The strain normal to the plane of B2PN (R3m) depends on the biaxial strain in the (0001) plane. We look for the biaxial strain in the (0001) plane that gives −0.251 %, within 0.050 %. For this we run PBE calculations in CP2K. Only a fixed set of settings is available. These are -2, -1, +1 and +2 %.

We begin with +2 %. This gives −0.439 %. Our value is too low. It is known that a crystal that is stretched in a plane usually gets thinner across it. This points to −1 % as the next setting. With −1 %, the value is 0.230 %. A linear estimate from the last two runs points to about +1.2 %. We take the nearest setting, +1 %. The result is −0.226 %. This value is close enough to the target. No further runs are needed.